The goal here is to find, among 16 crystals of two elements, one with a density of 3.91 g/cm³, within 0.70 g/cm³. Candidates were calculated one after another with PBEsol in VASP. For each candidate the mean atomic mass is already known. It is listed here.

| candidate | mean atomic mass (u) |
|---|---|
| MnFe3 (Cmmm) | 56 |
| Mg2Co (P6_222) | 36 |
| HfIr2 (cubic Laves) | 188 |
| AuPt3 (Cu3Au type) | 196 |
| SrPb3 (Cu3Au type) | 177 |
| Ca2Si (P6_3/mmc) | 36 |
| TiFe2 (P6_3/mmc) | 53 |
| NiS (P6_3/mmc) | 45 |
| CaSi2 (P6/mmm) | 32 |
| W4Mo3 (Fmm2) | 146 |
| BiSe3 (R3m) | 111 |
| Ge7Pb (P3m1) | 89 |
| Ge3P4 (P6_3/m) | 49 |
| Zn7Mo (Fm-3m) | 69 |
| Ti3Au (Pm-3n) | 85 |
| Cu4Ag3 (I4/mmm) | 83 |

Earlier data on crystals of two elements point the way here. Those with a higher mean atomic mass mostly show a higher density.

1. The first candidate is SrPb3, whose density comes out at 9.77 g/cm³.
2. Too high, so we looked for a lower mean atomic mass. The choice is BiSe3, whose mean atomic mass is 111 u, and the result is 7.49 g/cm³.
3. That is too high, so a crystal with a lower mean atomic mass comes next: Zn7Mo, with a mean atomic mass of 69 u. It gives 8.13 g/cm³.
4. The result for Zn7Mo moved away from the target, against the rule of thumb, so the mean atomic mass is not all that matters. The search continues. Since the value is too high, the next candidate should have a lower mean atomic mass. That is Mg2Co, at 36 u, and it yields 3.58 g/cm³.

That matches the target of 3.91 g/cm³, and the search ends with this crystal.